At what biaxial strain in the (11-20) plane is the mean nearest-neighbour distance of Zr2NbO6 (P-3m1) equal to 2.172 Å, within 0.002 Å? PBE calculations in VASP give the answer. Calculations can be done at -1, -0.5, 0, +0.5 and +1 % and at no other setting.

First run: 0 %, result 2.183 Å. The current value is too high. It is known that stretching a crystal usually moves its atoms apart. This points to -1 %, and the run there gives 2.166 Å. The last two results, joined by a straight line, hit the target at about -0.65 %. A run at -0.5 %, the nearest setting, gives 2.175 Å. Between -1 % and -0.5 % the result crosses 2.172 Å, yet neither setting lands within the tolerance. No setting in between is available. The nearest result is 2.175 Å, from -0.5 %. Interpolating linearly gives about -0.67 %.